# Screening crystals that contain selenium for a wanted maximum zone-centre phonon frequency without LO shift

Search over 11 crystals that contain selenium for a maximum zone-centre phonon frequency without LO shift of 302.9 cm⁻¹ within 4.0 cm⁻¹. Method: PET-OMAD-S in UPET, one candidate per run. The table lists the mean nearest-neighbour distance of every candidate, as known from earlier calculations.

```
candidate    structure  mean nearest-neighbour distance (Å)
Hg3SeS2          P-3m1                                2.745
LuSe         rock salt                                2.803
NbCu3Se4         P-43m                                2.430
Li3V3SeS5           Cm                                2.357
Cd5Te2SeS2       I-4m2                                2.632
Zn5TeSe4          Imm2                                2.457
NaScSe2           R-3m                                2.765
Mg3ZnHg2Se6       P3m1                                2.557
Zn2PbSe2S        P-3m1                                2.677
TiSnSe4           Imma                                2.582
WSb2Se6           Aea2                                2.484
```

Earlier results for crystals that contain selenium show that those with a larger mean nearest-neighbour distance mostly have a lower maximum zone-centre phonon frequency without LO shift. This guides the choice. TiSnSe4 comes first and yields 272.6 cm⁻¹. Too low. Next is Mg3ZnHg2Se6, whose mean nearest-neighbour distance is smaller (2.557 Å). Result: 302.0 cm⁻¹. This crystal is therefore the answer, found after two runs.